We search 11 crystals that contain molybdenum for one with a formation energy of -1.7794 eV/atom within 0.0800 eV/atom, calculating formation energy with PBEsol in CP2K 2026.2 for one candidate at a time.

For each candidate, the mean nearest-neighbour distance is available from earlier calculations and is given in the table below.

| candidate | mean nearest-neighbour distance (Å) |
|---|---|
| Mo3Sb2 (R-3m) | 2.73 |
| MgMoO4 (I4_1/amd) | 1.82 |
| Re2MoO9 (Cmmm) | 1.87 |
| TaMoC2 (P-3m1) | 2.22 |
| RuMoSi (half-Heusler) | 2.50 |
| HfNbW2Mo4 (P4/mmm) | 2.75 |
| TiMo3 (Fm-3m) | 2.71 |
| Ta3MoN4 (P-6m2) | 2.20 |
| WMoO6 (Pmma) | 1.81 |
| WMoO6 (P4/mmm) | 1.90 |
| TiMoN2 (P-6m2) | 2.13 |

Previous results for crystals that contain molybdenum establish a tendency for the formation energy to be higher where the mean nearest-neighbour distance is larger. The search makes use of this.

Initial candidate: TaMoC2, with -0.1359 eV/atom. The next candidate, WMoO6 (Pmma), has a smaller mean nearest-neighbour distance of 1.81 Å, chosen because the last result was too high. Its result is -2.0716 eV/atom. A straight line through the last two results places the target at a mean nearest-neighbour distance of about 1.87 Å. The closest remaining candidate is Re2MoO9 (1.87 Å), which gives -1.8002 eV/atom. Re2MoO9 meets the target with -1.8002 eV/atom (target -1.7794 eV/atom), after three runs.